Tuning the density of WSeS (Pm) by biaxial strain in the (001) plane

The question addressed is which biaxial strain in the (001) plane gives WSeS (Pm) a density of 8.92 g/cm³ to within 0.02 g/cm³. The answer comes from a series of PET-MAD-S 1.6+D3(BJ) calculations in UPET 0.3.1. Calculations are limited to a fixed set of settings, namely -3.6, -2.4, -1.2 and 0 %.

At -1.2 %, the starting point, the result is 8.60 g/cm³. It is known that stretching a crystal usually lowers its density. With the value so far too low, the workflow continues on the side this indicates and calculates -3.6 %, which yields 8.92 g/cm³. The value is close enough to the target, and the workflow ends the search at this point.